# Setting the lattice parameter c of Bi2SO2 (Pnnm) by variation of pressure

The aim was to find the pressure at which the lattice parameter c of Bi2SO2 (Pnnm) reached 3.74 Å, within 0.01 Å. This was determined by calculations with PBEsol in the unnamed code. Only the settings 0, 4, 8, 12 and 16 GPa were accessible to the calculations.

The first run, at 4 GPa, gave 3.78 Å. The current value was too high, and because pressure usually shortens the lattice parameters, the search turned to the side this implied. At 12 GPa the result was 3.71 Å. The last two results, joined by a straight line, pointed to roughly 8.6 GPa. Since 8 GPa was the nearest available setting, the run was made there, giving 3.74 Å. The value was within the tolerance, so the search concluded after three runs.

The following table records every run in the sequence in which it was carried out.

| pressure (GPa) | c (Å) |
|---|---|
| 4 | 3.78 |
| 12 | 3.71 |
| 8 | 3.74 |